The task is to find, among 9 crystals that contain indium, one with a band gap of 1.1 eV, to within 0.1 eV. Each candidate needs its own r2SCAN+rVV10 calculation in VASP. Before these calculations, another method, r2SCAN, relaxed the structures.

The table below lists the mean atomic mass of every candidate, which is already known.

| candidate | mean atomic mass (u) |
|---|---|
| AlIn3P2O10 (P1) | 37.1 |
| In4Sb2AsP (P3m1) | 101.1 |
| InPO4 (P3_121) | 35.0 |
| In3Ru (P4_2/mnm) | 111.4 |
| Al2Ga3InSb6 (Cm) | 92.4 |
| GaInAg2O4 (P-3m1) | 58.0 |
| InAlN2 (P-6m2) | 42.5 |
| In4SbAs3 (Cm) | 100.7 |
| AlGaIn2P4 (Cm) | 56.3 |

Past results for crystals that contain indium guide the search. In these crystals a higher mean atomic mass mostly means a smaller band gap. In4Sb2AsP comes first, with a band gap of 0.0 eV. To raise the value, you take Al2Ga3InSb6, with a lower mean atomic mass (92.4 u), and obtain 0.0 eV. Too low, so you choose GaInAg2O4, whose mean atomic mass is lower at 58.0 u. The calculation gives 0.8 eV. A linear estimate from the last two results points to a mean atomic mass near 45.1 u. The closest remaining candidate is InAlN2 (42.5 u), which yields 1.1 eV. The value is close enough to 1.1 eV, so this crystal is the answer.